The task is to find, among 8 crystals of the CdI2 type, one whose net spin moment per atom is 0.72 μB within 0.05 μB. Calculations use rVV10 in the unnamed code, one crystal at a time. The table lists the density of states near the Fermi level of every candidate, taken from earlier calculations.

| candidate | DOS within 0.2 eV of the Fermi level (states/eV per atom) |
|---|---|
| TiCl2 | 0.8 |
| FeI2 | 1.1 |
| VTe2 | 0.9 |
| FeBr2 | 1.0 |
| Al2Co | 0.6 |
| ReTe2 | 0.7 |
| VS2 | 0.6 |
| VSe2 | 0.5 |

Guide for crystals of the CdI2 type, from earlier results: a higher density of states near the Fermi level mostly comes with a larger net spin moment per atom.

Calculated first, FeI2 has a net spin moment per atom of 1.33 μB. Too high. Next comes TiCl2, with a lower density of states near the Fermi level of 0.8 states/eV per atom, giving 0.11 μB. A straight line through the last two results puts the target at a density of states near the Fermi level of about 1.0 states/eV per atom. Of those left, FeBr2 comes nearest (1.0 states/eV per atom) and gives 1.33 μB. A linear estimate gives a density of states near the Fermi level of about 0.9 states/eV per atom. The closest remaining candidate is VTe2, at 0.9 states/eV per atom, with 0.39 μB. After four runs, the search stops without a result. The results so far and the rule behind the search put the density of states near the Fermi level of the wanted crystal between 0.9 states/eV per atom and 1.0 states/eV per atom. No untried candidate lies in that range. The closest result was VTe2, with 0.39 μB.